## Selecting from films with (101) faces by ionisation energy

Which of 9 films with (101) faces has an ionisation energy of 8.35 eV? A deviation of up to 0.10 eV is accepted. The ionisation energy is computed with HSE06@PBE in GPAW 26.7.0, for one crystal after another. Structure relaxation was done in a separate step with PBEsol.

Earlier calculations give the band gap for every candidate. They are listed below.

| candidate | crystal structure | film | band gap (eV) |
|---|---|---|---|
| Zr5S2O8(101) | – | 15 Å, S at the surface | 3.5 |
| In2CdSe4(101) | I-42m | 5.2 Å | 2.2 |
| ZrSiO4(101) | I4_1/a | 12.9 Å | 5.6 |
| InTlSe2(101) | I4/mcm | 5.2 Å | 2.1 |
| KAlTe2(101) | I4/mcm | 5.3 Å | 3.0 |
| Pt3SeS2(101) | – | 9 Å, Se at the surface | 0.9 |
| SiO2(101) | rutile | 9.0 Å | 5.8 |
| ZnGa2S4(101) | – | 9 Å, S at the surface | 3.2 |
| BeO(101) | P4_2/mnm | 11.6 Å | 7.2 |

For films with (101) faces, earlier results show a trend. Where the band gap is larger, the ionisation energy is mostly higher. The choice of candidates follows this trend.

1. The search begins with ZnGa2S4(101), which gives an ionisation energy of 7.05 eV.
2. The result lies below the target. The search moves to a larger band gap. The next candidate is ZrSiO4(101), with 5.6 eV. It yields 7.17 eV.
3. The value is too low. BeO(101) is calculated next, because its band gap of 7.2 eV is larger. The result is 8.59 eV.
4. This result is too high. The next candidate therefore has a smaller band gap. It is SiO2(101), with a band gap of 5.8 eV. Its result is 8.40 eV.

This crystal meets the tolerance. The search among candidates is complete.